Looking through crystals of space group R-3m that contain tin for the right density of states near the Fermi level

Among 8 crystals of space group R-3m that contain tin, I'm looking for one whose density of states near the Fermi level comes to 0.41 states/eV per atom, within 0.03 states/eV per atom. Method: PBEsol in SIESTA, one candidate per run. The geometries used here were relaxed with PBE first.

The candidates, with their mean atomic mass, which is known already:

\begin{tabular}{lr}
\hline
candidate & mean atomic mass (u) \\
\hline
Cu3Pd3Sn2 & 93.4 \\
Ag3Pd3Sn2 & 110.0 \\
AgAuPdSn & 132.5 \\
Mn2CdFe4Sn & 70.5 \\
Co3Pd3Sn2 & 91.7 \\
Pd3GeSn2 & 104.9 \\
Ni4CuAgSn2 & 80.5 \\
Au3Pd3Sn2 & 143.4 \\
\hline
\end{tabular}

Earlier results for crystals of space group R-3m that contain tin show that those with a higher mean atomic mass mostly have a lower density of states near the Fermi level. That guides which candidate to try.

The first run is for AgAuPdSn: 0.33 states/eV per atom.

The result is below the target, so the next candidate should have a lower mean atomic mass. Pd3GeSn2 has 104.9 u and comes out at 0.40 states/eV per atom.

That matches the target of 0.41 states/eV per atom, and the search is done after two runs.